We want to find, among 10 crystals of space group Cm that contain niobium, one whose bulk modulus is 106.34 GPa to within 4.00 GPa. Each candidate is calculated in turn with PET-MAD-S 1.6 in UPET.

From previous calculations we already know the formation energy of each candidate. These values are listed here.

```json
[
  {"candidate": "HfNb", "formation energy (eV/atom)": 0.07},
  {"candidate": "Ta2Nb2N5", "formation energy (eV/atom)": -1.28},
  {"candidate": "TaNb3As2P2", "formation energy (eV/atom)": -0.92},
  {"candidate": "Nb6AsP5", "formation energy (eV/atom)": -1.05},
  {"candidate": "HfTa2NbC4", "formation energy (eV/atom)": -0.84},
  {"candidate": "Zr4HfTaNbN7", "formation energy (eV/atom)": -1.71},
  {"candidate": "Ta2Nb2CN3", "formation energy (eV/atom)": -1.08},
  {"candidate": "TaNbCN", "formation energy (eV/atom)": -0.92},
  {"candidate": "TaNb3AsP3", "formation energy (eV/atom)": -1.00},
  {"candidate": "SrTa2NbC6", "formation energy (eV/atom)": -0.04}
]
```

Among crystals of space group Cm that contain niobium, a higher formation energy has mostly gone together with a lower bulk modulus in earlier results. We use this to choose the next candidate.

1. The first candidate is TaNb3AsP3, and its bulk modulus comes out as 166.06 GPa.
2. Because the result is too high, we choose HfTa2NbC4 next, whose formation energy of -0.84 eV/atom is higher. Its value is 251.16 GPa.
3. For HfTa2NbC4 the result went away from the target despite its formation energy, a reminder that the rule of thumb is only rough. The search continues. Because the result is too high, we choose HfNb next, whose formation energy of 0.07 eV/atom is higher. Its value is 103.73 GPa.

This crystal meets the tolerance, and the search closes after three runs.